For W3MoSe6S2 (P3m1), the strain along [11-20] under uniaxial stress is sought at which the volume per atom equals 18.685 Å³ within a tolerance of 0.030 Å³. The calculations are done with GFN1-xTB in tblite 0.8.0. Runs are possible at -2.4, -1.2, 0, +1.2 and +2.4 %, and at no intermediate or other setting.

The search begins at -1.2 %, where the result is 18.297 Å³.

The result so far is too low, and since stretching a crystal usually gives it more volume, the setting 0 % is the appropriate next step. It gives 18.460 Å³.

A straight line through the last two runs reaches the target at about +1.7 %. The nearest available setting is +1.2 %, which gives 18.617 Å³.

The result moved toward the target without reaching it, so +2.4 %, further on, is tried next. The result is 18.780 Å³.

Since +1.2 % and +2.4 % are adjacent settings whose results enclose the target of 18.685 Å³, and neither lies within the tolerance, no suitable setting exists. The best available is +1.2 %, giving 18.617 Å³. A linear estimate between the two results puts the target at about +1.7 %.